### Searching crystals that contain zirconium for one with the wanted band gap

The question was which of 9 crystals that contain zirconium has a band gap of 5.61 eV, to within 0.10 eV. I calculated the band gap for one candidate at a time with HSE06@PBE in GPAW. For the geometries, I used structures that had been relaxed with PBEsol beforehand. Here are the candidates with their mean atomic mass, which we already know:

| candidate | structure | mean atomic mass (u) |
|---|---|---|
| SrLa2ZrO6 | P2_1/c | 55 |
| Zr2GeSnO8 | I-42m | 42 |
| Zr2HfSi3O12 | P2 | 35 |
| ZrSiO4 | P-3m1 | 31 |
| ZrHf4O10 | C2/m | 64 |
| Sr2Zr7O16 | R-3 | 43 |
| PbZrO3 | P4mm | 69 |
| ZrSiO4 | I4_1/a | 31 |
| Zr3HfSe8 | Amm2 | 90 |

Among crystals that contain zirconium, a higher mean atomic mass usually goes with a smaller band gap, at least in earlier results. That steered which candidates I picked. For PbZrO3, the first candidate, the band gap came out as 3.17 eV. The value falls short, which calls for a lower mean atomic mass. Zr2GeSnO8, with 42 u, gave 4.25 eV. With the result too low, I turned to ZrSiO4 (P-3m1), which has a lower mean atomic mass (31 u), and obtained 5.54 eV. This crystal fits the target, so no further candidates needed checking.